At which pressure does Mo5SiB2 (I4/mcm) attain a lattice parameter a of 5.996 Å (tolerance 0.003 Å)? This is addressed with r2SCAN calculations performed in VASP 6.6.1. Calculations are available only at the following settings: 0, 2.5, 5, 7.5 and 10 GPa.

At 2.5 GPa, the initial calculation yields 6.013 Å.

The result so far is too high. Given that pressure usually shortens the lattice parameters, 5 GPa is chosen next and yields 5.997 Å.

The target of 5.996 Å is thus reached within tolerance after two runs.